We're looking among 9 films with (010) faces for one with an ionisation energy of 4.78 eV, give or take 0.08 eV. Each candidate is calculated with PBEsol+D3 in GPAW 26.7.0, one after the other. Just so it's clear, the relaxation of the structures was done earlier, with PBE. Earlier calculations give us the band gap for each candidate. They are collected here:

```
candidate         crystal structure    film  band gap (eV)
CaMgC4(010)                      Cm   3.7 Å          3.154
Sb4Te3Se3(010)                 C2/m   8.3 Å          0.916
Zn3CdHg2Se6(010)                 Cm  12.7 Å          0.870
LiBC5(010)                     Amm2   7.6 Å          0.603
GaIn4As5(010)                  Imm2  10.8 Å          0.600
Ga2Te3(010)                      Cc  12.9 Å          0.580
SnSiO4(010)                    Cmmm   6.5 Å          1.547
GaIn2AsP2(010)                 Imm2   8.3 Å          0.919
AlGa3As2P2(010)                  Cm   9.9 Å          0.885
```

We can lean on what is known for films with (010) faces. There, those with a larger band gap have mostly shown a higher ionisation energy, and this guides the choice.

1. First we calculate CaMgC4(010). The result is 6.74 eV.
2. The value is above the target, so we move to SnSiO4(010), with its smaller band gap of 1.547 eV. It gives 7.57 eV.
3. Against what the rule of thumb suggests, SnSiO4(010) takes us further from the target, which shows the band gap isn't the whole story. We're over the target, so the next candidate should have a smaller band gap. GaIn4As5(010) has 0.600 eV, and it comes out at 4.83 eV.

This is close enough to the target of 4.78 eV, so the search can stop with this crystal.